The aim of this search is to find the pressure at which the mean nearest-neighbour distance of ZrTa7C8 (P2/m) reaches 2.2265 Å, within 0.0008 Å. Each run is an r2SCAN calculation in GPAW. Runs are available only at the following settings: 0, 2.5, 5 and 7.5 GPa.

A first run is made at 0 GPa. It gives 2.2323 Å.

The current result is too high. Since pressure usually brings the atoms closer together, the next setting is chosen on the side that corrects this, which is 5 GPa. It gives 2.2215 Å.

A linear estimate from the last two results places the target near 2.7 GPa. The next run is therefore at 2.5 GPa, the closest setting available, and it gives 2.2268 Å.

With this result inside the tolerance, the workflow stops, having used three runs in total.